### Searching crystals of space group Pm for a wanted minimum direct gap

Among 10 crystals of space group Pm, we look for one that reaches a minimum direct gap of 1.13 eV, within 0.08 eV, calculating each candidate with PW91 in SIESTA 5.4.2.

For each candidate, the volume per atom is already known from earlier calculations:

```
candidate   volume per atom (Å³)
BaCaTi2O6                  12.63
ScAl2InN4                  12.99
Al2GaSb2As                 28.16
MgScGaSnN4                 13.97
YScAl2N4                   13.55
TaNbV2O10                  13.35
ScAl2BN4                   10.22
Ga5In3N8                   13.46
TaVO5                      12.80
ScAl2GaN4                  11.95
```

Earlier results for crystals of space group Pm guide the search. In these crystals, the minimum direct gap is mostly smaller when the volume per atom is larger.

For BaCaTi2O6, the first candidate, the calculated minimum direct gap is 2.40 eV.

Too high, so we pick a crystal with a larger volume per atom, namely MgScGaSnN4 at 13.97 Å³. It yields 1.12 eV.

This crystal is therefore the one the search looks for.